## Search for a wanted maximum atomic spin moment among crystals that contain vanadium

Which of 11 crystals that contain vanadium has a maximum atomic spin moment of 1.697 μB, within 0.040 μB? To answer this, the maximum atomic spin moment is calculated with PBE+D3(BJ) in GPAW for one candidate after another. The following table gives the mean nearest-neighbour distance of the candidates, based on earlier calculations.

```
candidate	structure	mean nearest-neighbour distance (Å)
VSbCl8	Cmmm	2.34
V2Pt3Se9S	P3m1	2.50
Hf3V2Te2Se8	P3m1	2.63
Nb3VSe4S4	P3m1	2.49
VW3Se2S6	P3m1	2.41
Zr3V2Se8S2	P3m1	2.57
Ti3VSe3S5	P3m1	2.44
TiVCl6	P-31m	2.38
VI2	CdI2 type	2.82
Zr2HfVSe8	C2/m	2.59
VPt2Te6	C2/m	2.69
```

Since earlier results for crystals that contain vanadium mostly pair a larger mean nearest-neighbour distance with a larger maximum atomic spin moment, the mean nearest-neighbour distance of each candidate serves as a guide to its maximum atomic spin moment.

We start with V2Pt3Se9S, which gives 1.407 μB. That is too low. A candidate with a larger mean nearest-neighbour distance is needed, so Zr3V2Se8S2 (2.57 Å) comes next and gives 1.217 μB. For Zr3V2Se8S2, the value moved away from the target rather than toward it. The mean nearest-neighbour distance is therefore not all that counts, and the search goes on. Since the value is too low, the next choice is Hf3V2Te2Se8, with a larger mean nearest-neighbour distance of 2.63 Å. The result is 1.292 μB. Since the value is too low, the next choice is VPt2Te6, with a larger mean nearest-neighbour distance of 2.69 Å. The result is 1.720 μB. With this result, the search for a crystal near 1.697 μB is complete.